Which pressure gives the wanted volume per atom for SrO (rock salt)

This search looks for the pressure that gives SrO (rock salt) a volume per atom of 15.6 Å³. The tolerance is 0.1 Å³. Each run uses PBEsol in VASP 6.6.1. The search is limited to 0, 3, 6, 9 and 12 GPa. Runs cannot be made at any other setting.

First run: at 0 GPa, the value is 16.9 Å³. The value so far is too high. It is known that pressure lowers the volume per atom. The next setting is therefore 3 GPa. It gives 16.4 Å³.

A linear estimate from the last two runs points to about 7.8 GPa. The closest setting that can be used is 9 GPa. The result there is 15.6 Å³. This lies within the tolerance. The search took three runs.